Screening crystals of space group R3 for a target formation energy

The search covers 15 crystals of space group R3, and ends when a candidate with a formation energy of −2.4037 eV/atom, within 0.0800 eV/atom, is found. Each r2SCAN calculation is done in VASP. The volume per atom of each candidate, known from earlier calculations, is listed below.

```json
[
  {"candidate": "Zr6CN3", "volume per atom (Å³)": 14.72},
  {"candidate": "Pt4BiSb7", "volume per atom (Å³)": 23.26},
  {"candidate": "Li7NbO6", "volume per atom (Å³)": 9.11},
  {"candidate": "ScMnFeBiO6", "volume per atom (Å³)": 11.22},
  {"candidate": "Ga5BN6", "volume per atom (Å³)": 10.35},
  {"candidate": "InSnPS6", "volume per atom (Å³)": 20.87},
  {"candidate": "In5BN6", "volume per atom (Å³)": 13.45},
  {"candidate": "ZnCdSi2O6", "volume per atom (Å³)": 9.81},
  {"candidate": "Al3Co4Si", "volume per atom (Å³)": 11.40},
  {"candidate": "Co3RuSi3Ge", "volume per atom (Å³)": 11.65},
  {"candidate": "Zn3SeS2", "volume per atom (Å³)": 20.59},
  {"candidate": "Al5BN6", "volume per atom (Å³)": 9.57},
  {"candidate": "Ru3MoGe4", "volume per atom (Å³)": 14.56},
  {"candidate": "MgCdSn2O6", "volume per atom (Å³)": 12.12},
  {"candidate": "AlIn3O6", "volume per atom (Å³)": 11.57}
]
```

The choice is guided by earlier results for crystals of space group R3: in these, the formation energy is mostly higher where the volume per atom is larger.

First, ZnCdSi2O6 is calculated: −2.3045 eV/atom. The value is above the target. The next candidate has a smaller volume per atom: Li7NbO6, at 9.11 Å³, which gives −2.3872 eV/atom. This crystal is therefore the one that was looked for, and no further candidates need checking.